**ScVC2 (R-3m): finding the right biaxial strain in the (0001) plane for a target mean nearest-neighbour distance**

So for ScVC2 (R-3m), we're looking for the biaxial strain in the (0001) plane where the mean nearest-neighbour distance comes out at 2.1632 Å, within 0.0010 Å. The runs are PBE, done in SIESTA 5.4.2. We can't pick any setting we like. We can run at -0.75, 0, +0.75 and +1.5 %, and only there.

At +1.5 %, the result is 2.1704 Å. That's our starting point.

Right now we are too high. Here is the physics: stretching a crystal usually moves its atoms apart. That points to 0 %. The result is 2.1554 Å.

A linear estimate from the last two runs says about +0.78 %. Closest available is +0.75 %. It gives 2.1628 Å.

That is close enough to 2.1632 Å. The search is done after three runs.